Biaxial strain in the (001) plane needed for a given volume per atom in NiPt3 (Cu3Au type)

This entry records a search for the biaxial strain in the (001) plane at which NiPt3 (Cu3Au type) attains a volume per atom of 14.647 Å³ to within 0.009 Å³, using PBE in the unnamed code. Calculations for this entry are available only at -0.5, 0, +0.5 and +1 %.

The first run, at 0 %, gives 14.585 Å³. The value so far is too low, and since stretching a crystal usually gives it more volume, the next setting to try is +0.5 %, which gives 14.642 Å³. The value is close enough to the target of 14.647 Å³, which ends the search after two runs.